How to tune the band gap of Ga2O3 (R-3c) through the biaxial strain in the (0001) plane

For Ga2O3 (R-3c), we want to find the biaxial strain in the (0001) plane at which the band gap comes to 2.92 eV, within 0.05 eV. We answer this with calculations using PBEsol in ABINIT. We cannot choose any setting we like here. The only ones we can run are -3, -1.5, 0, +1.5 and +3 %.

We begin at 0 %. This first run gives 2.71 eV.

The result is lower than we want, but one run cannot tell us the direction to take. We therefore make a second run at -1.5 %, which gives 2.91 eV. That result lies within the tolerance, and we can stop here. The search took two runs.